Our task is to find, among 11 films with (110) faces, a crystal with an electron affinity of 2.67 eV, within 0.10 eV. Each candidate gets its own PBE calculation in GPAW. Before these calculations, we relax the crystal structures with a different method, PBEsol. From earlier calculations we already have the band gap of each candidate, and we put them in a table.

| candidate | crystal structure | film | band gap (eV) |
|---|---|---|---|
| Sn7Se5S2(110) | C2/m | 8.1 Å | 0.66 |
| InTe(110) | C2/m | 8.3 Å | 0.43 |
| SrCaS2(110) | – | 8 Å, Ca at the surface | 2.34 |
| Pb5TeSe4(110) | C2/m | 8.2 Å | 1.01 |
| SiSn(110) | zinc blende | 6.4 Å, H-capped | 1.47 |
| Ga5As2P3(110) | – | 10 Å, As at the surface | 0.86 |
| SiC(110) | zinc blende | 6.2 Å, H-capped | 2.44 |
| SnS2(110) | I-42d | 6.1 Å | 1.15 |
| GeSnSeS(110) | Pmc2_1 | 8.8 Å | 1.00 |
| NaBr(110) | rock salt | 4.2 Å | 3.91 |
| Na2PS3(110) | C2/m | 16.7 Å | 2.82 |

Earlier results for films with (110) faces show that those with a larger band gap mostly have a smaller electron affinity. We use that to pick which candidate to try.

1. We try Na2PS3(110) first and find 2.16 eV.
2. That is too low, so we pick a crystal with a smaller band gap: SiC(110), at 2.44 eV, which gives 2.73 eV.

That matches what we want, so this crystal is our answer.